Using PBEsol in GPAW, we calculate the effective hole mass of 9 crystals of space group Ama2 one by one until a value of 0.36 mₑ, within 0.05 mₑ, is found. For each candidate, the band gap from earlier calculations is given below.

```
candidate   band gap (eV)
AuBiO3              0.821
CsAg2Br2Cl          2.137
Zn2AlCuTe4          0.655
In2CdS4             0.954
Lu2ScTaO7           3.303
Mg2SiSnN4           0.828
La2YNbO7            2.949
GaInCdS4            1.179
ZnIn2S4             1.254
```

For crystals of space group Ama2, earlier results indicate that the effective hole mass is mostly larger where the band gap is larger. This trend guides the search.

For Mg2SiSnN4, the first candidate, the effective hole mass comes out as 1.14 mₑ.

To lower the result, we select Zn2AlCuTe4, with a smaller band gap of 0.655 eV. Its value is 0.21 mₑ.

A straight line through the last two results puts the target at a band gap of about 0.683 eV. Of the remaining candidates, AuBiO3 comes nearest (0.821 eV), and it gives 0.90 mₑ.

The search ended without a match. The results so far and the rule that guided the search place the wanted crystal at a band gap between 0.655 eV and 0.821 eV, but none of the untried candidates falls in that range. The closest value came from Zn2AlCuTe4, at 0.21 mₑ.